**Searching crystals that contain arsenic for a chosen density**

Which of 13 crystals that contain arsenic has a density of 3.24 g/cm³, within 0.10 g/cm³? To find out, we calculate the density with SevenNet-0 in SevenNet, one candidate at a time.

The mean atomic mass of every candidate is already known:

| candidate | structure | mean atomic mass (u) |
|---|---|---|
| Al5AsP4 | I-4m2 | 33 |
| Zn2GeSnAs4 | I-4 | 78 |
| Sn4AsP3 | Pm-3m | 80 |
| GaIn3As4 | Pmm2 | 89 |
| Ta2AsP | P-6m2 | 117 |
| Ga3SbAs2 | P3m1 | 80 |
| Ga6AsP5 | P3m1 | 54 |
| LaAs | NiAs type | 107 |
| Al3BAs2P2 | Pm | 38 |
| AsPO4 | Cmcm | 28 |
| AlIn2Sb2As | P3m1 | 96 |
| SrAs2H4O8 | P-1 | 25 |
| Al2Ga2As3P | R3m | 56 |

Previous results give us a rule of thumb for crystals that contain arsenic. When their mean atomic mass is higher, their density is mostly higher too, and this guides the choice. We start with Ga6AsP5, which comes out at 4.21 g/cm³. The result is above the target, so we turn to a crystal with a lower mean atomic mass, namely Al3BAs2P2 (38 u), which gives 3.25 g/cm³. That matches the target of 3.24 g/cm³, so this crystal is the one the search was after.